Target: a lattice parameter a of 2.8351 Å, within 0.0500 Å. Candidates: 14 crystals of the CsCl type. Method: PET-OMAD-S in UPET 0.3.1, one candidate per run. The known mean atomic masses of the candidates are as follows.

<table>
<tr><th>candidate</th><th>mean atomic mass (u)</th></tr>
<tr><td>CaPd</td><td>73.2</td></tr>
<tr><td>CdAg</td><td>110.1</td></tr>
<tr><td>NbAg</td><td>100.4</td></tr>
<tr><td>LaAg</td><td>123.4</td></tr>
<tr><td>GaPd</td><td>88.1</td></tr>
<tr><td>ScCd</td><td>78.7</td></tr>
<tr><td>VMn</td><td>52.9</td></tr>
<tr><td>ScRh</td><td>73.9</td></tr>
<tr><td>NbPt</td><td>144.0</td></tr>
<tr><td>BaZn</td><td>101.4</td></tr>
<tr><td>FeSi</td><td>42.0</td></tr>
<tr><td>NbMo</td><td>94.4</td></tr>
<tr><td>CdO</td><td>64.2</td></tr>
<tr><td>CsAu</td><td>164.9</td></tr>
</table>

Earlier results for crystals of the CsCl type show that a higher mean atomic mass mostly goes with a larger lattice parameter a. This guides the choice.

For NbMo, the first candidate, the lattice parameter a is 3.1940 Å.

Since the value is too high, we try CdO. Its mean atomic mass of 64.2 u is lower. The result is 2.8855 Å.

Linear estimate: a mean atomic mass of about 59.3 u. Nearest remaining candidate: VMn, at 52.9 u. Result: 2.8361 Å.

This crystal matches the target of 2.8351 Å. No further candidates are needed.